### Searching among crystals of space group Pm-3m for a prescribed Young's modulus

Which of 9 crystals of space group Pm-3m attains a Young's modulus of 59 GPa, within a tolerance of 10 GPa? Candidates are calculated in turn, at the PBEsol level in ABINIT.

The table below lists the formation energy of each candidate, taken from calculations carried out previously.

| candidate | formation energy (eV/atom) |
|---|---|
| Hf4O | -1.112 |
| Ag4I3Br | -0.326 |
| Lu3TiN4 | -1.882 |
| Li4I3Cl | -1.463 |
| Li3AuO | -1.173 |
| Rb3AuO | -0.616 |
| LuTi3N4 | -1.855 |
| Ba3MgO | -1.036 |
| Na3AuO | -0.762 |

The choice is guided by earlier results for crystals of space group Pm-3m, in which the Young's modulus is mostly lower where the formation energy is higher.

The calculation for Ag4I3Br, the first candidate, yields 37 GPa. This is too low, so a crystal with a lower formation energy is taken next: Rb3AuO, whose formation energy is -0.616 eV/atom. It gives 26 GPa. Contrary to the rule of thumb, Rb3AuO has moved away from the target, and so the formation energy cannot be the only factor. We carry on with the remaining candidates. To raise the result, a candidate with a lower formation energy is needed, and Na3AuO (-0.762 eV/atom) is calculated next, giving 54 GPa. As the value lies within the tolerance of the target, this crystal is the one sought, found after three runs.